At which pressure does the mean nearest-neighbour distance of AlGa3 (I4/mmm) reach 2.8952 Å, within 0.0090 Å? Calculations with PBE in GPAW 26.7.0 answer this. The choice is limited to 0, 4, 8 and 16 GPa, since these are the only settings at which runs can be made.

The first run, at 0 GPa, gives 2.9513 Å. It is known that pressure usually brings the atoms closer together. As the value obtained so far is too high, the search moves to 4 GPa, and the result there is 2.8918 Å. The target, 2.8952 Å, is reached within the tolerance, so the search ends.